# Searching crystals that contain manganese for a target Fermi velocity

The aim is to find, among 14 crystals that contain manganese, one with a Fermi velocity of 3.300 ×10⁵ m/s (tolerance 0.200 ×10⁵ m/s). Candidates are calculated one by one using optB86b-vdW in VASP 6.6.1. Each candidate's mean atomic mass, known in advance, is as follows.

| candidate | structure | mean atomic mass (u) |
|---|---|---|
| MnPt | CsCl type | 125.0 |
| MnPd | CsCl type | 80.7 |
| MnPtSb | half-Heusler | 123.9 |
| MnAu2 | I4/mmm | 149.6 |
| MnGaPd2 | Heusler | 84.4 |
| MnAl | CsCl type | 41.0 |
| MnCuSb | half-Heusler | 80.1 |
| MnPdSb | half-Heusler | 94.4 |
| MnZn | CsCl type | 60.2 |
| MnNi2Si | Heusler | 50.1 |
| MnFe | CsCl type | 55.4 |
| MnMo | CsCl type | 75.4 |
| MgMnBi | half-Heusler | 96.1 |
| MnCo | CsCl type | 56.9 |

Earlier results for crystals that contain manganese show that those with a higher mean atomic mass mostly have a higher Fermi velocity, and this guided the choice of candidates.

MnZn is calculated first and gives 2.955 ×10⁵ m/s. The value is below the target, so MnCuSb is chosen for its higher mean atomic mass of 80.1 u. Its result is 5.376 ×10⁵ m/s. With the result too high, the next choice is MnMo, which has a lower mean atomic mass (75.4 u). The calculation gives 3.356 ×10⁵ m/s. That matches 3.300 ×10⁵ m/s closely enough, so the search stops after three runs.